Target: a band gap of 1.18 eV, within 0.20 eV. Candidates: 12 crystals of space group R32. Method: PBE in SIESTA 5.4.2, one candidate per run. All geometries had been optimized with PBEsol before this work. The mean atomic mass is known for every candidate. It is listed below.

```
candidate	mean atomic mass (u)
BaHfAl2O6	47
BaZrAl2O6	38
LaFe2SbO6	47
LiNbO3	30
MgSnO3	38
ZnSnO3	46
LaIn2BiO6	67
ScAlO3	24
LaYAl2O6	38
LaFe2BiO6	56
Y2ZrPbO6	57
ZrPbBi2O6	81
```

In earlier results for crystals of space group R32, a smaller band gap mostly comes with a higher mean atomic mass. Candidates are chosen with this in mind. A first calculation, for LiNbO3, gives 2.63 eV. Too high, so a crystal with a higher mean atomic mass is tried: BaHfAl2O6, at 47 u, which gives 3.29 eV. BaHfAl2O6 breaks the rule of thumb. Its result lies further from the target. Other factors besides mean atomic mass matter. The search continues. Since the value is too high, we try LaIn2BiO6. Its mean atomic mass of 67 u is higher. The result is 1.94 eV. The last two results suggest, by a linear estimate, a mean atomic mass of about 78 u. ZrPbBi2O6 is closest among those left, at 81 u. It yields 1.10 eV. The result is close enough to 1.18 eV, so this is the crystal looked for.